This report covers a search for the share of Pb replaced by Sn that gives Na2In3Pb3 (Pmmm) a lattice parameter c of 9.483 Å within 0.005 Å, based on PET-OMat-S calculations in UPET 0.3.1. The available settings are limited to 0, 33.3, 66.7 and 100 %, and no runs are possible in between.

A first run at 100 % gives a value of 9.450 Å.

With 66.7 %, the next run gives 9.482 Å. This follows from the first run, which used the outermost setting and returned a value that was too low, so only one side of the range was left to search.

That meets the target of 9.483 Å within the set tolerance, so no further runs are needed.